# Selecting crystals of two elements by their density

Calculations with MS2 in GPAW 26.7.0 were used to find which of 11 crystals of two elements has a density of 13.1 g/cm³, within 0.5 g/cm³. We calculated one candidate at a time. Each candidate is listed below with its known mean atomic mass.

| candidate | mean atomic mass (u) |
|---|---|
| Ge3N4 (Fd-3m) | 39 |
| Al2Ir (P4/mmm) | 82 |
| BN (WC type) | 12 |
| GaAs (zinc blende) | 72 |
| WN (WC type) | 99 |
| HfMo (CsCl type) | 137 |
| TiC (rock salt) | 30 |
| BP (NiAs type) | 21 |
| AlRe3 (Fm-3m) | 146 |
| BN (rock salt) | 12 |
| Si3N4 (Fd-3m) | 20 |

The search is guided by a trend seen in earlier results for crystals of two elements. In these, a higher mean atomic mass is mostly accompanied by a higher density.

For the first candidate, Ge3N4, the density came out as 6.5 g/cm³. The value was too low. The next candidate, Al2Ir, has a higher mean atomic mass of 82 u, and it gave 8.1 g/cm³. To raise the result, the next candidate needed a higher mean atomic mass. HfMo, with 137 u, gave 12.8 g/cm³. It is therefore the crystal that was looked for. The search required three runs.